The task is to find the pressure at which the density of Ti3C2 (P6_3/mmc) reaches 4.699 g/cm³, within 0.010 g/cm³. We answer this with PBEsol calculations in Quantum ESPRESSO 7.5. Calculations are limited to this set: 0, 2, 4, 6 and 8 GPa.

We start at 0 GPa and get 4.640 g/cm³. It helps to remember that pressure raises the density. Our value is too low, so 4 GPa is the next setting on the right side, and it gives 4.758 g/cm³.

A linear estimate from the last two runs points to about 2.0 GPa. We take 2 GPa, the closest available setting, and get 4.701 g/cm³. This value is close enough to the target, and we stop after three runs.

The following table gives each run mentioned so far, in the order in which it was made.

```
pressure (GPa)  density (g/cm³)
0                         4.640
4                         4.758
2                         4.701
```